The share of Cl replaced by I is sought at which Cs2SnPbCl6 (P4/mmm) has a band gap of 1.533 eV, to within 0.030 eV. The band gap is calculated with TPSS using VASP 6.6.1. Structural relaxation preceded these calculations and was carried out with PBE. Calculations are available only at the following settings: 0, 16.7, 50, 83.3 and 100 %.

A first calculation at 83.3 % gives 1.119 eV. Too low so far. The direction cannot be inferred from a single run, so the next run is at 16.7 %, with a result of 1.297 eV. The result approached the target without reaching it. The next run, at 0 %, continues in that direction and gives 1.540 eV. The result agrees with the target of 1.533 eV within the tolerance, so no further runs were made. An interpolation between runs places exactly 1.533 eV at about 0.5 %.